**Setting the strain along [100] under uniaxial stress for a given volume per atom of ZnCd3Se4 (Pm)**

It is to be determined at which strain along [100] under uniaxial stress a volume per atom of 26.850 Å³ ± 0.010 Å³ is obtained for ZnCd3Se4 (Pm). PBEsol calculations are run in VASP for this. Only the settings 0, +0.8, +1.6 and +2.4 % can be used for the runs.

A starting run at 0 % yields 26.682 Å³. Because stretching a crystal usually gives it more volume, a value that is too low indicates on which side the next setting should lie. The setting +0.8 % was taken and yielded 26.764 Å³.

The last two runs are joined by a straight line, which meets the target at about +1.64 %. The nearest setting, +1.6 %, gives 26.846 Å³. With this, the target of 26.850 Å³ is met within the tolerance, and the search is ended.